**Worked example: which biaxial strain in the (0001) plane yields the wanted volume per atom for CaAgAs (P-62m)**

Exercise: find the biaxial strain in the (0001) plane for which the volume per atom of CaAgAs (P-62m) equals 20.87 Å³ to within 0.04 Å³. We use PBE+D3(BJ), as implemented in CP2K 2026.2. Only the settings -1.6, -0.8, 0, +0.8 and +1.6 % are available for the calculations.

The first run is at +0.8 %. It gives 21.07 Å³. We have a value that is too high. It is known that stretching a crystal usually gives it more volume. That points the search toward −0.8 %. With −0.8 % we obtain 20.64 Å³.

We draw a straight line through the last two results. It meets the target near +0.06 %. We run at 0 %, the closest setting, and get 20.86 Å³. This lies within the tolerance, so we are done.